Goal: the biaxial strain in the (0001) plane at which the density of Sc2GeSb2Se7 (P-3m1) reaches 5.20 g/cm³, within 0.01 g/cm³. Calculations with rev-vdW-DF2 in VASP answer this. The available settings are limited to -1.5, -0.75, 0, +0.75 and +1.5 %.

The first run, at 0 %, gives 5.24 g/cm³. It is known that stretching a crystal usually lowers its density. With the value too high, the next setting is +1.5 %, and it gives 5.15 g/cm³.

The last two runs, joined by a straight line, point to about +0.67 %. The nearest setting available is +0.75 %, which gives 5.20 g/cm³. This is within tolerance of the target, so the search ends.